Calculations with PBEsol in SIESTA serve to locate the share of Si replaced by B at which CdSiP2 (I-42d) reaches a maximum gap near the Fermi level of 1.21 eV, within 0.01 eV. All calculations start from structures previously relaxed with r2SCAN. Runs are possible at 0, 6.25, 10 and 25 % only, so the answer has to be one of these settings.

The search begins at 0 %, with a result of 1.27 eV. A value above the target came from the very first run, which used an extreme setting. Only the settings on the opposite side are left, and 10 % is tried next, giving 1.18 eV.

From a linear estimate through the last two runs, the target lies near 6.7 %, so the next run is at 6.25 %, the closest setting available. It gives 1.21 eV. With this value inside the tolerance, the search stops after three runs.

The table that follows gives every run in the sequence in which it was carried out.

| share replaced (%) | max. gap near the Fermi level (eV) |
|---|---|
| 0 | 1.27 |
| 10 | 1.18 |
| 6.25 | 1.21 |